For Ir (hcp), the mean nearest-neighbour distance is to be brought to 2.6914 Å, within 0.0020 Å, by choice of biaxial strain in the (11-20) plane. Each run is a calculation with r2SCAN in VASP. The calculations are restricted to the settings 0, +1.2, +2.4 and +3.6 %.

First run: +1.2 %, result 2.7125 Å.
The value is too high, and the direction is not yet known. A second run at +2.4 % gives 2.6924 Å.
The result lies within the tolerance, and the search stops here, after two runs.